**Search for a given volume per atom among crystals that contain titanium**

For 11 crystals that contain titanium, the volume per atom is calculated successively with PBEsol in VASP until one is found with a value of 15.8 Å³, within 0.7 Å³.

For all candidates, the mean atomic mass is available beforehand and appears in the table that follows.

```
candidate,structure,mean atomic mass (u)
TiSi,Pm,37.98
LiTi2P3,Cmmm,32.60
TiSi,Pnma,37.98
TiTe2,rutile,101.02
Ti3RuO8,Cmmm,31.06
TiB2,P6mm,23.16
TiS2,Fd-3m,37.33
TiP,zinc blende,39.42
TiTe2,P4/mmm,101.02
Ti3Ta,Cu3Au type,81.14
TiO2,P4_2/nmc,26.62
```

The choice of candidates rests on earlier findings for crystals that contain titanium, according to which their mean atomic masses and volumes per atom mostly increase together.

1. The search begins with TiS2, for which the calculation gives 18.6 Å³.
2. As the result is too high, TiO2 is chosen next, its mean atomic mass of 26.62 u being lower. It produces 9.7 Å³.
3. According to a straight line through the two most recent results, the target corresponds to a mean atomic mass of about 33.96 u. The candidate closest to this value is LiTi2P3, with 32.60 u, and it produces 16.0 Å³.

With this value the search is complete, as this crystal meets the requirement.